**Finding the pressure that gives Al2AsP (P3m1) a chosen lattice parameter a**

For Al2AsP (P3m1), the question is which pressure gives a lattice parameter a of 3.884 Å within 0.002 Å. It is answered with GFN1-xTB calculations, run in tblite 0.8.0. For this question the available settings are 0, 0.5, 1, 1.5 and 2 GPa. No other values can be computed.

At 0 GPa, the first run yields 3.921 Å. Here the value is too high, and pressure usually shortens the lattice parameters. This points to 1 GPa as the next setting, which yields 3.902 Å.

A straight line through the last two runs reaches the target at about 1.95 GPa. The nearest available setting is 2 GPa, which gives 3.885 Å. Since this falls within the tolerance, the search is complete after three runs.